**Which of the crystals that contain tin had the elastic constant C12 we wanted**

Here the task was to find, among 9 crystals that contain tin, a crystal with an elastic constant C12 of 54.39 GPa (tolerance 4.00 GPa). We worked through them one by one with r2SCAN+D3(BJ) calculations in the unnamed code. Here is the volume per atom for each candidate, as known from earlier calculations.

\begin{tabular}{lrr}
\hline
candidate & structure & volume per atom (Å³) \\
\hline
PtSnS4 & P3m1 & 21.07 \\
MoSiSn & P3\_212 & 16.17 \\
SnSeS & P3m1 & 24.62 \\
GeSnSe2S2 & P3m1 & 22.95 \\
SnS2 & P4\_2/nmc & 25.88 \\
MgSnO3 & R-3 & 11.17 \\
BeSnP2 & I-42d & 19.56 \\
CdSnP2 & I-42d & 25.13 \\
SnTe2 & P4\_2/nmc & 36.62 \\
\hline
\end{tabular}

We relied on a trend from earlier results for crystals that contain tin: a larger volume per atom mostly came with a lower elastic constant C12. The search began with PtSnS4, at 46.54 GPa. Since the result was below the target, we moved to a smaller volume per atom and took MoSiSn (16.17 Å³), which gave 98.60 GPa. The linear estimate from the last two results gave a volume per atom of about 20.33 Å³ for the target. Nearest among the rest was BeSnP2, at 19.56 Å³, with a result of 55.74 GPa. That matched 54.39 GPa, which made this the crystal we had been after.